Target density among crystals that contain molybdenum

A crystal with a density of 9.33 g/cm³, within 0.30 g/cm³, is sought among 11 crystals that contain molybdenum. One candidate at a time is calculated with PET-OMAD-S in UPET 0.3.1. The table gives the known mean atomic mass for every candidate.

| candidate | mean atomic mass (u) |
|---|---|
| HfTa2MoC4 (Pmm2) | 85.5 |
| MoC (zinc blende) | 54.0 |
| WMoSi2 (P-3m1) | 84.0 |
| TiMoC2 (P3m1) | 42.0 |
| Ti2VMoSi4 (Pmmm) | 44.4 |
| WMoO6 (P4/nmm) | 47.0 |
| Zr2MoC2N (P3m1) | 52.7 |
| VMoC2 (R-3m) | 42.7 |
| Ta2NbMoP4 (P3m1) | 84.3 |
| Ni3Mo (Pmmn) | 68.0 |
| TaW2Mo (F-43m) | 161.1 |

Among crystals that contain molybdenum, a higher mean atomic mass mostly goes with a higher density. This is known from earlier results. We use it to choose the next candidate.

For Zr2MoC2N, the first candidate, the density is 7.59 g/cm³. The result is below the target. A higher mean atomic mass is chosen next: WMoSi2, with 84.0 u, which gives 9.58 g/cm³. This crystal meets the target within the tolerance. The search is complete.